## Adjusting biaxial strain in the (0001) plane to reach a chosen maximum zone-centre phonon frequency without LO shift in MgZnO2 (P3m1)

The task was to determine at which biaxial strain in the (0001) plane MgZnO2 (P3m1) has a maximum zone-centre phonon frequency without LO shift of 533 cm⁻¹ to within 2 cm⁻¹. I answered it with PBE runs in VASP 6.6.1. Only the settings -2, -1, 0, +1 and +2 % are open to me for calculations.

Starting point: 0 %, result 516 cm⁻¹. With the value too low and only one run done, I chose +2 % as a probe. It gave 501 cm⁻¹. A straight line through the last two runs reaches the target at about −2.3 %. The nearest available setting is −2 %, which gave 533 cm⁻¹. The result lies within the tolerance of the target, so no further runs are needed.